For Ni (fcc), the thickness of a film with (001) faces is sought at which the surface energy equals 2.250 J/m² to within 0.050 J/m². The runs were made in MACE 0.3.16 with MACE-MPA-0. The runs are limited to 3.5, 5.3, 7 and 8.8 Å, and no other settings can be calculated.

A first run was made at 8.8 Å, giving 3.281 J/m². Since the first run, at an extreme setting, gave a value that was too high, the settings on one side only are left. The next run is made with 7 Å, giving 3.178 J/m².

Since the last step moved in the right direction but fell short, a run further on, at 3.5 Å, was made and gave 2.245 J/m². The tolerance is met, so the search is ended here.